## Screening crystals that contain lithium for a wanted band gap

Question: which of 12 crystals that contain lithium has a band gap of 0.6 eV, within 0.1 eV? The band gap is calculated for one candidate at a time, with optB88-vdW in CP2K.

Known formation energy values for the candidates, from earlier calculations:

\begin{tabular}{lrr}
\hline
candidate & structure & formation energy (eV/atom) \\
\hline
LiTaTe2 & P6\_3/mmc & -0.57 \\
Li2TaNbS6 & R3 & -1.20 \\
Li2CuSb & P6\_3/mmc & -0.43 \\
Li2GeS3 & Cc & -1.07 \\
Cs2LiBiCl6 & Fm-3m & -1.89 \\
LiAlS2 & R-3m & -1.49 \\
LiIn & CsCl type & -0.30 \\
Li2GaInS4 & I-4 & -1.16 \\
LiIn & R-3m & -0.19 \\
LiPdSi2 & Cmcm & -0.21 \\
KLiSn4Cl10 & I422 & -1.45 \\
Li2CuAs & P6\_3/mmc & -0.53 \\
\hline
\end{tabular}

For crystals that contain lithium, earlier results link a higher formation energy with a smaller band gap in most cases. Candidates are picked with this in mind.

1. Beginning with LiIn (R-3m) gives 0.0 eV.
2. The result is below target. Next comes Li2CuSb, whose formation energy is lower at −0.43 eV/atom, and it gives 0.0 eV.
3. The result lies below the target. The next candidate therefore has a lower formation energy: LiTaTe2, at −0.57 eV/atom, which gives 0.6 eV.

Done after three runs. LiTaTe2 gives 0.6 eV, close enough to 0.6 eV.